At which pressure does the mean nearest-neighbour distance of MgGeO2 (Amm2) reach 1.952 Å, within 0.002 Å? Calculations with PBEsol in VASP should answer this. Calculations can be done at 0, 5, 10 and 15 GPa and at no other setting.

The search begins at 0 GPa, with a result of 1.984 Å. We are too high at the moment. Since pressure usually brings the atoms closer together, 10 GPa is the sensible next step. It comes out at 1.962 Å. A linear estimate from the last two points puts the target near 14.5 GPa. We run the closest available setting, 15 GPa, and get 1.953 Å. Good enough. The search is finished.

All runs described above, in the order they were made:

| pressure (GPa) | mean nearest-neighbour distance (Å) |
|---|---|
| 0 | 1.984 |
| 10 | 1.962 |
| 15 | 1.953 |